Screening crystals that contain tin for a target density

The search covers 15 crystals that contain tin, and ends when a candidate with a density of 8.5 g/cm³, within 0.2 g/cm³, is found. Each SevenNet-0 calculation is done in SevenNet 0.13.0. The mean atomic mass of each candidate is already known and is listed below.

```
candidate	mean atomic mass (u)
Zn2SnO3 (I4/mmm)	50
CaAl2SnO6 (R32)	31
CdSnTeSe (Cm)	109
SnO2 (C2/c)	50
WSnO5 (Pm)	55
CdSnO2 (P2_1/m)	66
CuAg2Sn (P3m1)	99
Ni3Sn3Sb (Cm)	93
HfAgSn (half-Heusler)	135
CoCu2SnS4 (Fmm2)	54
Ni3Ag3Au2Sn4 (P2/m)	114
AuSn4 (Ccce)	134
PdRuSn8 (I-4c2)	116
ZrSn3C4 (P-43m)	62
Si3Sn6Pb (Cm)	100
```

In earlier results for crystals that contain tin, those with a higher mean atomic mass have mostly had a higher density. This trend, which holds for crystals that contain tin, is used to guide the choice. The search starts with ZrSn3C4, which gives 6.2 g/cm³. Too low, so CdSnTeSe is chosen next for its higher mean atomic mass of 109 u. Its result is 6.2 g/cm³. The result falls short of the target, so a crystal with a higher mean atomic mass is needed. HfAgSn, with 135 u, gives 8.9 g/cm³. Drawing a straight line through the two latest results gives a mean atomic mass of about 131 u. AuSn4, with 134 u, is the nearest of those remaining and gives 8.4 g/cm³. This crystal is therefore the one that was looked for, and no further candidates need checking.